**The biaxial strain in the (11-20) plane at which BaPt5 (P6/mmm) reaches a set volume per atom**

The task is to find the biaxial strain in the (11-20) plane at which the volume per atom of BaPt5 (P6/mmm) reaches 19.161 Å³, within 0.010 Å³. Calculations with PBEsol in VASP answer this. Calculations are available only at -0.5, 0, +0.5 and +1 %.

The search starts at +0.5 %. The result is 19.072 Å³. A result that is too low calls for a change of setting. The change is chosen because stretching a crystal usually gives it more volume. +1 % is taken next. It yields 19.168 Å³. The target of 19.161 Å³ is reached within the tolerance. The search ends after two runs.